Mean nearest-neighbour distance of CrCoS2Br2 (single layer) as a function of biaxial strain in its plane

Using UPET 0.3.1 with PET-OMat-S, we search for the biaxial strain in its plane that brings the mean nearest-neighbour distance of CrCoS2Br2 (single layer) to 2.353 Å within 0.001 Å. Calculations are available only at -1, -0.5, 0, +0.5 and +1 %.

The run at −0.5 % returns 2.357 Å.

The result so far is too high. Given that stretching a crystal usually moves its atoms apart, −1 % is run next and yields 2.353 Å.

This satisfies the tolerance, and the search is complete after two runs.